Finding the biaxial strain in the (0001) plane that gives Zr2Te3Se (P3m1) a wanted mean nearest-neighbour distance

Here we search for the biaxial strain in the (0001) plane that gives Zr2Te3Se (P3m1) a mean nearest-neighbour distance of 2.8540 Å, within 0.0007 Å, using rev-vdW-DF2 in VASP 6.6.1. Only the settings -0.5, 0, +0.5 and +1 % are available for runs.

At -0.5 %, the first result is 2.8454 Å.

Because stretching a crystal usually moves its atoms apart, a value that is too low points to +0.5 %. That run gives 2.8543 Å.

That is close enough to 2.8540 Å, so we stop.